The aim here is to find the pressure at which the density of KEuHfWO6 (F-43m) reaches 8.349 g/cm³, to within 0.010 g/cm³. This was done with calculations using PBEsol in the unnamed code. For this part of the report, the only settings that could be modelled were 0, 1.5, 3, 4.5 and 6 GPa.

The first run, at 6 GPa, gives 8.605 g/cm³. It is known that pressure raises the density. As the result up to this point was too high, this pointed towards 3 GPa, which gave 8.483 g/cm³. A straight line through the last two runs reaches the target at about −0.3 GPa. The nearest available setting is 0 GPa, which gives 8.355 g/cm³. Since this is within the tolerance, the search stopped at this point, having taken three runs.